The task: find the pressure at which MgO (rock salt) has a density of 3.68 g/cm³, to within 0.02 g/cm³. We compute with PBEsol in VASP. Runs are possible at 0, 5, 10 and 20 GPa, and at no other setting.

At 10 GPa, the first calculation yields 3.79 g/cm³. The current result is too high. We use the fact that pressure raises the density and choose 0 GPa as the next setting. This run gives 3.59 g/cm³. The linear estimate from the last two runs points to about 4.5 GPa. We run at 5 GPa, the closest available setting, and obtain 3.69 g/cm³. With this run the target 3.68 g/cm³ is met within the tolerance. The search is complete after three runs.